The aim is to find the thickness of a film with (110) faces that brings the net spin moment per atom of FeNi (P4/mmm) to 1.771 μB, within 0.006 μB. This is done by a sequence of calculations with PBE in the unnamed code. The settings open to calculation are restricted to 3.5, 5.2, 7 and 8.7 Å.

The search is begun at 8.7 Å, where 1.710 μB is obtained. The first run was made at the outermost setting available, and the value it gave lies below the target. Only settings on one side therefore remain, and the next run is made at 7 Å, which gives 1.713 μB. The direction of the last step was correct, but its size was too small. At 5.2 Å, further along, 1.770 μB is obtained. This is within the tolerance, and the search ends.